A search among crystals that contain oxygen for a given minimum direct gap

The target is a minimum direct gap of 2.5 eV, within 0.2 eV. There are 15 crystals that contain oxygen to choose from. Each is calculated in turn with PBE0@PBE in GPAW 26.7.0. These calculations start from structures relaxed with a different method, PBEsol.

For each candidate, the known mean atomic mass is shown in the table.

```
candidate,mean atomic mass (u)
ZrTeO4 (Cmmm),47.1
MgCdC2O6 (R-3),25.7
YTaO4 (P-4m2),55.6
Ca4Bi2O (I4/mmm),84.9
NaIO3 (P2_13),39.6
SiO2 (I-42d),20.0
SiGeO4 (I-4m2),27.5
MgZnO2 (Pmc2_1),30.4
Sr2TaAlO6 (P4/mmm),47.9
LaTaO4 (Pmn2_1),64.0
Hf2SiGeO8 (Cmm2),48.8
Li8GeO6 (R-3),14.9
CO2 (P4_32_12),14.7
LiNbO3 (Amm2),29.6
ZrHfO4 (P2_1),55.6
```

Earlier results for crystals that contain oxygen show a trend. Those with a higher mean atomic mass mostly have a smaller minimum direct gap. We use this to guide the choice.

ZrHfO4 is the first candidate. It gives 6.5 eV. The result is above the target. The next choice is Ca4Bi2O, with a higher mean atomic mass of 84.9 u. It gives 2.6 eV. This crystal is the one we looked for. The search ends here.